The aim is to find the biaxial strain in the (0001) plane at which Sc3Al2N5 (R-3m) has a mean nearest-neighbour distance of 2.11 Å, to within 0.01 Å. Each trial setting is calculated with PBE using CP2K. Runs are available at -4.5, -3, -1.5 and 0 % and at no other settings.

Starting at 0 %, we get a result of 2.16 Å. The value obtained so far is too high. Since stretching a crystal usually moves its atoms apart, the next run uses −1.5 %, which gives 2.14 Å.

The change was in the right direction but too small. Going further, to −4.5 %, gives 2.11 Å. That is within the tolerance, and the search stops here, after three runs in total.